At which strain along [100] under uniaxial stress does the mean nearest-neighbour distance of SiGe3Sn2N8 (C2/m) reach 1.9623 Å, within 0.0004 Å? We answer this with MACE-MPA-0 calculations in MACE 0.3.16. The calculations are limited to a fixed set of settings, namely -0.8, 0, +0.8 and +1.6 %.

We start at 0 %, which gives 1.9594 Å.

So far the value is too low. Since stretching a crystal usually moves its atoms apart, the next run moves to the side that this points to, with +1.6 %, and gives 1.9652 Å.

A linear estimate through the two most recent results points to about +0.80 %. At +0.8 %, the nearest setting available, we get 1.9624 Å.

This meets the tolerance, and the search ends here, having taken three runs in total.